## Searching point defects in crystals that contain palladium for a given change in volume per atom

I ask which of 9 point defects in crystals that contain palladium has a change in volume per atom of -0.8 %, within 0.1 %, and calculate the change in volume per atom for one candidate at a time with LDA in GPAW.

The distance to the site's neighbours of each candidate is known from earlier calculations and is listed below.

```
candidate	crystal structure	defect	mean distance to neighbours (Å)
PdTeSe	P3m1	Cl-doped, cell of 27 atoms	2.591
LaPd2Si2	I4/mmm	25% Al, +1.5% biaxial strain in the (001) plane	2.530
LiAl2Pd	Heusler	Ag-doped, cell of 32 atoms	2.642
SrPd2Ge2	I4/mmm	25% As	2.531
PdPtSi2	Pmc2_1	25% As, +2.4% biaxial strain in the (010) plane	2.674
Ni2Pd4Ge3	Amm2	25% Li	2.520
PdSe2	Pa-3	12.5% Cu	2.512
CoNiPd2Ge4	Pm	25% Ga	2.556
AgAuPd4Sn4	Pm	25% Sb	2.866
```

The choice is guided by a trend seen earlier for point defects in crystals that contain palladium. Where the distance to the site's neighbours is larger, the change in volume per atom is mostly larger as well.

I start with Ag-doped LiAl2Pd and obtain 1.1 %. Since the result lies above the target, I choose a candidate with a smaller distance to the site's neighbours. It is PdSe2 with 12.5% Cu (2.512 Å), and the result is -0.8 %. This is the crystal I was looking for.